Exercise: the band gap of Cd4TeSe2S (P3m1) as a function of the biaxial strain in the (0001) plane

Suppose we need Cd4TeSe2S (P3m1) with a band gap of 0.683 eV, within 0.005 eV. Which biaxial strain in the (0001) plane achieves this? Calculations with HSE06 in PySCF 2.15.1 will tell. The crystal structures used here had previously been relaxed with r2SCAN. Calculations are available only at the following settings: -1, -0.5, 0, +0.5 and +1 %.

A first calculation at 0 % returns 0.630 eV.

Because the result is too low and one run gives no direction, we add a run at +0.5 %, which yields 0.656 eV.

Next, a straight line through the two latest points suggests about +1.02 %. The nearest available choice, +1 %, yields 0.681 eV.

We have reached the target of 0.683 eV within the tolerance, so we stop.